The minimum direct gap of crystals of space group R3 and a search for a set value

We search 9 crystals of space group R3 for a minimum direct gap of 2.17 eV, allowing 0.07 eV. One candidate at a time is calculated with PBE+rVV10L in VASP. Before these calculations, all structures were relaxed with a different method, PBEsol. The mean atomic mass of each candidate is already known and is listed below.

| candidate | mean atomic mass (u) |
|---|---|
| Cd2WGeO6 | 58 |
| HfCd2GeO6 | 57 |
| Zr3Si3N8 | 34 |
| Li2ZrWO6 | 38 |
| Cd2GeSnO6 | 51 |
| Li2ZrMoO6 | 30 |
| Hf3Si3N8 | 52 |
| Si3Ge3N8 | 30 |
| Li2ZrTeO6 | 33 |

For crystals of space group R3, earlier results link mean atomic mass and minimum direct gap: where the mean atomic mass is higher, the minimum direct gap is mostly smaller. This trend guides the choice. The first candidate is Si3Ge3N8, with a minimum direct gap of 3.14 eV. The value exceeds the target. A crystal with a higher mean atomic mass is next, Li2ZrWO6 with 38 u, and it gives 3.34 eV. The step to Li2ZrWO6 went the wrong way, contrary to the rule of thumb. The mean atomic mass is only part of the picture. With the result too high, HfCd2GeO6 came next because of its higher mean atomic mass (57 u). It gave 2.16 eV. Its value matches the target of 2.17 eV within the tolerance, so this is the crystal we were looking for.